The aim is to find the pressure at which the density of TiNiSi (Pnma) reaches 5.87 g/cm³, within 0.02 g/cm³. This is determined by calculations with PBE in GPAW 26.7.0. Calculations are available only at the following settings: 0, 3, 6 and 9 GPa.

Starting at 3 GPa, the calculation returns 5.73 g/cm³. It is known that pressure raises the density. As the value was too low, the search moved to 6 GPa, and the result was 5.82 g/cm³. A straight line through the last two runs reaches the target at about 7.7 GPa. The nearest available setting is 9 GPa, which gives 5.90 g/cm³. The search ends without a match. The settings 6 GPa and 9 GPa are adjacent, and their results bracket the target of 5.87 g/cm³, yet both fall outside the tolerance. The closest result, 5.90 g/cm³, belongs to 9 GPa. A straight line between the two results meets the target at approximately 7.9 GPa.

The following table summarizes every run described in the text, in the sequence in which it was performed.

```
pressure (GPa)  density (g/cm³)
3                          5.73
6                          5.82
9                          5.90
```